I looked for the biaxial strain in the (110) plane that gives SrRu2PbO6 (I-42m) an in-plane stress of 3.9 GPa, allowing 0.4 GPa either way. The calculations use MACE-MPA-0 in MACE 0.3.16. The available runs cover -2, -1, +1 and +2 % and nothing in between.

I start at -1 % and get -2.3 GPa. With the value too low, I used what is known from physics: more stretching needs more tensile stress. That pointed me to +1 %, and the run gave 2.1 GPa. From a straight line through the last two runs I expect the target near +1.8 %, so I go to +2 %, the closest available. The result is 4.1 GPa. That is close enough, so no further runs were needed.